Our aim was to find a candidate among 14 crystals that contain titanium with a density within 0.30 g/cm³ of 7.74 g/cm³. The calculations were done one crystal at a time in GPAW 26.7.0 with PBEsol.

We already have the mean atomic mass for all candidates. It is given in the following table.

```
candidate	mean atomic mass (u)
ZrHfTiSiO8 (I-4)	39.5
Ti2AgPd (Pmm2)	77.5
Hf4TiTa5Si6 (P3)	114.7
ScTi2B6 (R-3m)	22.8
TiAl2Mo (Amm2)	49.4
Ti3GeO8 (P3m1)	28.7
HfTiTa2Si8 (Cm)	67.7
Ti3Ta3Si2C4 (P3m1)	65.9
TiTaAlMo (F-43m)	87.9
TiAlWMo (P4mm)	88.7
TiB12C2 (R-3m)	13.4
ZrTiTa2O8 (Pmm2)	52.4
Ti3VSi8 (C222)	34.9
TiGeO4 (I-4)	30.7
```

Earlier results for crystals that contain titanium show that those with a higher mean atomic mass mostly have a higher density. We used this to guide which candidate to try.

1. For Ti2AgPd, our first candidate, we get a density of 8.23 g/cm³.
2. This is too high, so next we tried a crystal with a lower mean atomic mass: HfTiTa2Si8, whose mean atomic mass is 67.7 u. It gives 7.58 g/cm³.

This matches 7.74 g/cm³ within the tolerance, so the search is over.